Finding the biaxial strain in the (001) plane that sets the in-plane stress of ZrHfO4 (P-4m2)

At which biaxial strain in the (001) plane does the in-plane stress of ZrHfO4 (P-4m2) reach 8.60 GPa, within 0.90 GPa? Calculations with PBE in VASP 6.6.1 answer this. Only the values -1.6, -0.8, +0.8 and +1.6 % can be sampled in the calculations.

We start at −0.8 %. The result is −4.50 GPa. The last value was too low. It is known that more stretching needs more tensile stress. This points to +1.6 % as the next setting. The run gave 8.32 GPa. This result lies close enough to the target of 8.60 GPa. The search stops after two runs.